**Reaching a wanted formation energy in W3MoN4 (Pmn2_1): a scan of the share of W replaced by Hf**

At which share of W replaced by Hf does the formation energy of W3MoN4 (Pmn2_1) come to -1.2751 eV/atom, within 0.0400 eV/atom? This is answered with calculations using r2SCAN in the unnamed plane-wave code. At settings other than 0, 33.3, 50, 83.3 and 100 %, no runs could be done.

A first run at 33.3 % results in -0.7074 eV/atom. This is too high, and one run does not show which way to go, so a second run is made at 83.3 %. It gives -1.2515 eV/atom. This meets the target within the tolerance, which ended the search.